We search 11 crystals of three elements for one with a minimum direct gap of 3.36 eV within 0.10 eV, calculating the minimum direct gap with rev-vdW-DF2 in CP2K for one candidate at a time. We use crystal structures that were previously relaxed with r2SCAN+rVV10.

We list the known mean atomic mass of all candidates below.

| candidate | structure | mean atomic mass (u) |
|---|---|---|
| SnHCl2 | P2_1/c | 47.65 |
| SnPbBr4 | P4/nmm | 107.59 |
| SnPbCl4 | P4/nmm | 77.95 |
| W2TeSe3 | P3m1 | 122.03 |
| HCCl2 | P2_1/c | 20.98 |
| WMoTe4 | Cmm2 | 131.70 |
| SiHCl2 | P2_1/c | 25.00 |
| WTeSe | P6_3mc | 130.14 |
| SnSeS | P6_3mc | 76.58 |
| SnSeS | Pm | 76.58 |
| PbHCl2 | P2_1/c | 69.78 |

For crystals of three elements, earlier results link a higher mean atomic mass to a smaller minimum direct gap in most cases, which directs the search.

A first calculation for PbHCl2 gives 1.40 eV. To bring the value up, we select HCCl2, whose mean atomic mass of 20.98 u is lower, and obtain 5.13 eV. The last two results place the target at a mean atomic mass of about 44.14 u on a straight line. Nearest among the remaining crystals is SnHCl2 (47.65 u), which gave 3.30 eV. The result identifies this crystal as the one sought.